Which pressure brings the density of states near the Fermi level of TiNbCl6 (Fm-3m) to 0.590 states/eV per atom? We accept results within 0.004 states/eV per atom. Each run is done with CP2K at the PBE level. Only the settings 0, 1, 2 and 4 GPa are available for runs.

Run 1 is at 0 GPa and gives 0.677 states/eV per atom.
The opening run used one end of the settings. Its value is above what we want. Only the settings on one side can help now. With 1 GPa, the result is 0.652 states/eV per atom.
From a linear estimate, the target lies at about 3.5 GPa. We pick 4 GPa, the nearest available setting, and get 0.590 states/eV per atom.
That is within the tolerance of the target. The search ends here.